**Finding the biaxial strain in the (010) plane at which NiPdGe2 (Pmn2_1) reaches a target mean nearest-neighbour distance**

Here the biaxial strain in the (010) plane is varied until the mean nearest-neighbour distance of NiPdGe2 (Pmn2_1) comes to 2.4316 Å, allowing 0.0006 Å either way. Each run is an optB86b-vdW calculation in VASP. Only the following settings can be run: -2.4, -1.6, -0.8 and 0 %.

A first run at -0.8 % comes out at 2.4270 Å.

Here it helps to recall that stretching a crystal usually moves its atoms apart. The value is currently too low, so the next run uses 0 % and gives 2.4316 Å.

That counts as a match for the target, and the search is finished after two runs.